Matching a wanted Young's modulus among crystals of space group P-3m1 that contain gold

Which of 12 crystals of space group P-3m1 that contain gold has a Young's modulus of 57.35 GPa, within 3.00 GPa? We calculate the Young's modulus for one candidate at a time, with PET-OMAD-S in UPET 0.3.1.

Past calculations have worked out the volume per atom for each of these crystals. The table below collects them.

```
candidate   volume per atom (Å³)
CsAu3Se2                   29.83
CuAu5Sn6                   21.75
CuAuSn2                    20.28
RbAu3Se2                   27.94
KAu3Se2                    26.70
InCu2Au                    15.70
Mg2AlGaAu4                 17.70
InAg2Au                    18.13
InAuPd2                    16.68
BaGa2Au3                   21.71
Sc3AuRh2                   17.03
Y3Cu2Au                    20.93
```

Among crystals of space group P-3m1 that contain gold, a larger volume per atom mostly goes with a lower Young's modulus, according to earlier results. The search uses this to pick the next candidate. We start with InAuPd2. The result is 98.23 GPa. That is too high. So the next crystal should have a larger volume per atom. We pick BaGa2Au3, with 21.71 Å³. It gives 57.18 GPa. BaGa2Au3 meets the target of 57.35 GPa, with 57.18 GPa. The search took two runs.